### Strain along [010] under uniaxial stress needed for a given band gap of CsRbAg4I6 (Amm2)

The question is at which strain along [010] under uniaxial stress the band gap of CsRbAg4I6 (Amm2) reaches 2.170 eV, within 0.006 eV. Calculations with PBEsol in VASP answer it. Runs are available only at -2.4, -1.2, 0, +1.2 and +2.4 %.

The search starts at 0 %. The result is 2.158 eV. This is too low. One run does not show which way to go, so a second run is made at −2.4 %. It gives 2.093 eV. The step went the wrong way, so the search turns back. The run at +2.4 % gives 2.216 eV. Since the target is between the results at 0 % and +2.4 %, the next run is at +1.2 %. It gives 2.189 eV. No setting meets the target of 2.170 eV. The two neighbouring settings 0 % and +1.2 % give results on either side of it. Both miss the tolerance. The best available setting is 0 %, which gives 2.158 eV. Linear interpolation puts the target near +0.5 %.

Each run described above appears in the table below. The order is the order of computation.

| strain (%) | band gap (eV) |
|---|---|
| 0 | 2.158 |
| −2.4 | 2.093 |
| 2.4 | 2.216 |
| 1.2 | 2.189 |